We look for the share of Cd replaced by Zn that brings the maximum zone-centre vibration frequency of CdSe (zinc blende) to 187.48 cm⁻¹, with a tolerance of 1.00 cm⁻¹. The calculations use PBE as implemented in GPAW 26.7.0. The calculations are limited to a fixed set of settings, namely 0, 25, 50, 75 and 100 %.

The first run, at 0 %, gives 170.46 cm⁻¹. With the first run already at an end of the range and its value too low, there was just one direction left to go. Moving that way to 50 % gave 187.83 cm⁻¹. That is within the tolerance, so the search stops here.